We look for the biaxial strain in the (0001) plane at which Ag (hcp) has a volume per atom of 18.161 Å³. A deviation of up to 0.030 Å³ is accepted. Each run is a PBE calculation with CP2K. Runs are only possible at -1.5, -0.75, 0, +0.75 and +1.5 %.

At -1.5 %, the first calculation gives 17.535 Å³. The search stands at a value that is too low. It is known that stretching a crystal usually gives it more volume. Following that, the next setting is 0 %. It gives 17.855 Å³. A straight line through the last two runs reaches the target at about +1.43 %. The nearest available setting is +1.5 %, which gives 18.179 Å³. That is within the tolerance of the target. The search ends here.

Here is the full list of runs. The order is the order in which they were made.

| strain (%) | volume per atom (Å³) |
|---|---|
| -1.5 | 17.535 |
| 0 | 17.855 |
| 1.5 | 18.179 |